A search among crystals that contain molybdenum for a target shear modulus

Calculations with MACE-MPA-0 in MACE are used to find, among 13 crystals that contain molybdenum, a crystal with a shear modulus of 42.3 GPa, within 6.0 GPa. The candidates are treated one at a time.

Earlier calculations provide the formation energy for every candidate. These values are collected below.

```
candidate	structure	formation energy (eV/atom)
TiCr2Mo3N6	P-31m	-0.648
WMo3N4	P3m1	-0.371
AlNiRuMo	P4mm	-0.311
TaNbMo2	Cmm2	-0.066
Ni4WMo3	P-6m2	0.148
HfTiMoN3	Pm	-1.283
TiMo	Cmmm	-0.099
NbCoRuMo	Pmmm	-0.010
TiTaMoC3	P3m1	-0.521
MoPb2	P6_422	0.749
Rh3Mo	Cu3Au type	-0.191
CuAgIrMo	P3m1	0.098
NbCrMo2N4	P-3m1	-0.563
```

For crystals that contain molybdenum, previous results suggest that the formation energy and the shear modulus tend to move in opposite directions: those with a higher formation energy mostly have a lower shear modulus. This serves as a guide in the present search.

The calculation for MoPb2, taken first, gives 30.9 GPa. Since the result falls short of the target, the next candidate is chosen with a lower formation energy. This is Ni4WMo3, with a formation energy of 0.148 eV/atom, and its calculation yields 43.1 GPa. The result matches the target of 42.3 GPa within the tolerance, so this crystal is identified as the one sought.